The task is to find the biaxial strain in the (10-10) plane at which HfTiVN3 (P3m1) has a volume per atom of 9.633 Å³. A deviation of 0.020 Å³ is allowed. Each run uses PBEsol in VASP. The runs are limited to -1.6, -0.8, 0, +0.8 and +1.6 %.

At 0 %, the first run gives 9.730 Å³.

Our value is too high. It is known that stretching a crystal usually gives it more volume. This points to -1.6 % as the next setting. With -1.6 %, the value is 9.539 Å³.

A linear estimate from the last two runs points to about -0.81 %. We take the nearest setting, -0.8 %. The result is 9.633 Å³.

The tolerance is met. The search took three runs in total.